**The biaxial strain in its plane at which CdPSe3 (single layer) has the wanted minimum direct gap**

Which biaxial strain in its plane puts the minimum direct gap of CdPSe3 (single layer) at 1.40 eV, within 0.02 eV? Calculations with LDA in Quantum ESPRESSO settle it. All structures had been relaxed with PBEsol before these runs. Runs are only available at 0, +1, +2 and +4 %.

Starting at 0 %: 1.55 eV.

The value from the first run, at the edge of the available settings, is too high. That leaves one direction only, and +2 % gives 1.41 eV.

Close enough to 1.40 eV, so that ends the search after two runs.